# Selecting from crystals with the Heusler structure by lattice parameter a

For 9 crystals with the Heusler structure, the question is which one has a lattice parameter a of 5.684 Å, give or take 0.060 Å. The lattice parameter a of each candidate is calculated in turn with CHGNet 0.3.0 in the chgnet package. Known values of mean atomic mass for all candidates are listed here.

```
candidate  mean atomic mass (u)
LiGa2Pt                    85.4
LiGa2Pd                    63.2
TiFe2Sn                    69.6
Ca2AuAs                    88.0
MnAlFe2                    48.4
ZrGaCo2                    69.7
Y2CuAu                    109.6
MnGaCo2                    60.6
LiGa2Ni                    51.3
```

For crystals with the Heusler structure, earlier results suggest that the lattice parameter a is mostly larger where the mean atomic mass is higher. Candidates are chosen with this in mind.

The search begins with LiGa2Ni, which gives 5.929 Å. That is too high, so a crystal with a lower mean atomic mass comes next: MnAlFe2, with 48.4 u. It gives 5.662 Å. The search ends here, since this crystal meets the target of 5.684 Å.